## Finding the pressure that sets the mean nearest-neighbour distance of BaSnSO2 (P4/mmm)

For BaSnSO2 (P4/mmm), the pressure is changed until the mean nearest-neighbour distance is 2.3360 Å, within 0.0030 Å. All runs are done with PBEsol in Quantum ESPRESSO 7.5. Only the values 0, 2, 4 and 8 GPa can be sampled in the calculations.

The first run, at 2 GPa, gives 2.3485 Å.

The value is too high at this point. We moved to 4 GPa, since pressure usually brings the atoms closer together. The new value is 2.3352 Å. The value is within the tolerance. No further runs are needed. The search took two runs.